### Screening sheets that contain vanadium for their density of states near the Fermi level

Among 11 sheets that contain vanadium, which one has a density of states near the Fermi level of 0.812 states/eV per atom to within 0.020 states/eV per atom? We calculate the density of states near the Fermi level with PBEsol in the unnamed plane-wave code, taking one candidate at a time.

The table below lists the mean nearest-neighbour distance of each candidate, as known from earlier calculations.

| candidate | mean nearest-neighbour distance (Å) |
|---|---|
| HfVS4 | 2.4012 |
| VMoS4 | 2.3460 |
| VW2Se3S3 | 2.4043 |
| VPd5Br2 | 2.6611 |
| VBrO | 2.1296 |
| TiVPbS6 | 2.3527 |
| VBiSb2Br2 | 2.6482 |
| HfTiVS6 | 2.3892 |
| ZrTiVS6 | 2.3891 |
| ZrVTeSe3 | 2.5675 |
| VMoO5 | 1.7135 |

Among sheets that contain vanadium, a larger mean nearest-neighbour distance mostly goes with a higher density of states near the Fermi level, as earlier results show. This tells us which candidates to try first. For HfVS4, the first candidate, the calculation yields 0.469 states/eV per atom. This is too low, so the next candidate should have a larger mean nearest-neighbour distance. We take VPd5Br2, with a mean nearest-neighbour distance of 2.6611 Å, and obtain 0.815 states/eV per atom. This is close enough to the target of 0.812 states/eV per atom, so this is the crystal we set out to find.